For Sr2TaFeO6 (P4/mmm), the biaxial strain in the (001) plane is sought at which the maximum atomic spin moment equals 3.717 μB within a tolerance of 0.010 μB. The calculations use v2-sregTM in VASP 6.6.1. Structural relaxation preceded the calculations and was carried out with r2SCAN. At settings other than 0, +1, +2 and +3 %, no runs could be done.

The search begins at +3 %, where the result is 3.796 μB. The value from the first run is too high, and that run used the extreme setting. Accordingly, the search continues on the one remaining side with +2 %, which gives 3.736 μB.

The direction was correct, the step too small. Continuing to 0 % gives 3.536 μB. Since the results at 0 % and +2 % bracket the target, a run is made at +1 %, which lies between them. It yields 3.681 μB. The settings +1 % and +2 % are adjacent, and the target of 3.717 μB lies between their results, but neither result falls within the tolerance. The closer of the two is +2 %, with 3.736 μB. Linear interpolation between them reaches the target at about +1.7 %.